The aim was to find which of 8 crystals of space group R-3m had a volume per atom of 27.6 Å³, within 0.8 Å³. The volume per atom was calculated with rev-vdW-DF2 in VASP for one candidate at a time. The mean atomic mass of each candidate was already known and is listed in the following table.

```
candidate  mean atomic mass (u)
InTe                      121.2
FePC                       32.9
InPbS                     118.0
ScHO2                      19.5
AlTe                       77.3
MgIn2Se4                   81.4
BTe                        69.2
GaTe                       98.7
```

Earlier work on crystals of space group R-3m had shown a general tendency for a higher mean atomic mass to accompany a larger volume per atom, and the search followed this tendency.

The first calculation, for BTe, yielded 20.7 Å³. Being too low, the result led to the choice of GaTe, a crystal with a higher mean atomic mass of 98.7 u, which yielded 30.7 Å³. By a linear estimate from the two latest results, the target corresponds to a mean atomic mass of about 89.6 u. The closest remaining candidate, MgIn2Se4 at 81.4 u, yielded 27.6 Å³. With this result the search was complete, as the crystal met the target.